Task: among 11 crystals that contain cadmium, find one with a formation energy of −0.65 eV/atom ± 0.07 eV/atom. Candidates are calculated one by one with PBEsol in VASP 6.6.1. From earlier calculations, the mean nearest-neighbour distance is available for every candidate. These values are tabulated below.

| candidate | structure | mean nearest-neighbour distance (Å) |
|---|---|---|
| ZnCd3S4 | Cm | 2.424 |
| Cd5PbSe3S3 | P3m1 | 2.582 |
| MgIn4CdO8 | F-43m | 2.134 |
| CdCu4O5 | I-4m2 | 1.959 |
| Cd3HgSe4 | Pc | 2.639 |
| CdHgPbTe2Se | Cm | 2.752 |
| CdGeAs4P2 | P-6m2 | 2.603 |
| MgCdO2 | Pmmn | 2.146 |
| AlCdAuS4 | R3m | 2.433 |
| Cd3BiAs | Cmme | 2.768 |
| Na2CdPb | F-43m | 3.183 |

For crystals that contain cadmium, a larger mean nearest-neighbour distance has mostly been found together with a higher formation energy in earlier results. The next candidate was selected on this basis.

Starting with MgIn4CdO8, a formation energy of −1.74 eV/atom is obtained.

This is too low, so a crystal with a larger mean nearest-neighbour distance is taken next: Cd3HgSe4, with 2.639 Å. It gives −0.46 eV/atom.

The target corresponds, by a straight line through the two latest results, to a mean nearest-neighbour distance of about 2.564 Å. Cd5PbSe3S3 is closest at 2.582 Å. It gives −0.52 eV/atom.

To bring the value down, AlCdAuS4 is calculated (mean nearest-neighbour distance 2.433 Å, smaller): −0.37 eV/atom.

Contrary to expectation, AlCdAuS4 lies further from the target. So the mean nearest-neighbour distance alone does not decide the outcome, and the search goes on. To bring the value down, ZnCd3S4 is calculated (mean nearest-neighbour distance 2.424 Å, smaller): −0.66 eV/atom.

This matches the target within the tolerance, and the search ends with this crystal.